# Setting the band gap of GeSnO4 (Cmmm) through the choice of strain along [010] under uniaxial stress

For GeSnO4 (Cmmm), the strain along [010] under uniaxial stress giving a band gap of 0.259 eV within 0.005 eV is located with PBE calculations in CP2K 2026.2. Calculations are available only at -1.5, -0.75, 0, +0.75 and +1.5 %.

Starting at 0 %, the result is 0.234 eV. This falls short of the target, and a single point does not show which way to move. A run at -1.5 % gives 0.290 eV. From a straight line through the last two results, the target lies at about -0.67 %. We run at -0.75 %, the nearest setting available, and obtain 0.261 eV. This lies within tolerance, so the search stops after three runs.

Below, each run is listed in the order in which it was carried out.

```
strain (%)	band gap (eV)
0	0.234
-1.5	0.290
-0.75	0.261
```